Calculations at the PET-MAD-S 1.6 level in UPET 0.3.1 were used to locate the shear strain between [001] and [110] at which LaPt2Si2 (P4/nmm) attains a mean nearest-neighbour distance of 2.6179 Å, to within 0.0009 Å. Runs can be carried out only at 0, +1.2, +2.4 and +3.6 %, with no intermediate settings.

We began at 0 %, which yields 2.6287 Å. With the first run placed at one end of the range of settings and its result too high, all remaining candidates lie on a single side. Among them, +1.2 % comes next, and it gives 2.6238 Å. A straight line through the last two runs reaches the target at about +2.6 %. The nearest available setting is +2.4 %, which gives 2.6176 Å. This value is within the tolerance, so the search ends after three runs.